# Search among crystals that contain nitrogen for a target band gap

The question was which of 10 crystals that contain nitrogen has a band gap of 0.81 eV, within 0.06 eV. We calculated the band gap for one candidate at a time with PBE in GPAW. The structures used here had been relaxed beforehand with PBEsol. The mean atomic mass was already known for every candidate and is listed below.

| candidate | mean atomic mass (u) |
|---|---|
| WMoN2 (Pmm2) | 77 |
| Zr2N2O (Cm) | 45 |
| Y2AlGa3N6 (P1) | 42 |
| HfCrN2 (P-6m2) | 65 |
| Li3N (P6/mmm) | 9 |
| Al3Ga3In2N8 (Pm) | 39 |
| Mn9Cu3CN2 (P-3m1) | 48 |
| CaScAgN2 (R3m) | 44 |
| Zr2NO (R-3m) | 53 |
| InBN2 (P3m1) | 38 |

Earlier results had shown that, for crystals that contain nitrogen, the mean atomic mass and band gap mostly move in opposite directions, a higher mean atomic mass going with a smaller band gap. This informed the choice.

The search began with Mn9Cu3CN2. Its band gap was 0.00 eV.

Since the result was too low, we chose InBN2, with a lower mean atomic mass (38 u). Its result was 0.81 eV.

This crystal met 0.81 eV, which ended the search after two runs.